To identify which of 9 crystals of space group Cmmm that contain copper reaches a degree of spin polarisation near the Fermi level of 66.95 %, within 1.00 %, the candidates are calculated in turn with PBE in Quantum ESPRESSO.

Each candidate is listed below with its mean atomic mass, known in advance.

```
candidate   mean atomic mass (u)
Al2CoCuRu2                  63.1
CoNi2Cu                     60.0
CoCu2Ag                     73.5
Ni3Cu                       59.9
CoNiCu2                     61.2
CrCuF4                      31.9
CoCu                        61.2
CoCu2Pt                     95.3
MgCuF4                      27.3
```

Among crystals of space group Cmmm that contain copper, a lower degree of spin polarisation near the Fermi level is mostly seen where the mean atomic mass is higher, according to earlier results. This guides the selection.

As the first candidate, Al2CoCuRu2 is calculated, and its degree of spin polarisation near the Fermi level comes out as 23.83 %. Too low a value is obtained, so the search moves to a lower mean atomic mass. For MgCuF4, with 27.3 u, the result is 100.00 %. The value lies above the target. The next candidate, Ni3Cu, has a higher mean atomic mass (59.9 u) and yields 68.81 %. This is too high, so a crystal with a higher mean atomic mass is taken next: CoCu, with 61.2 u. It gives 67.60 %. With this result, the search is concluded. This crystal meets the target.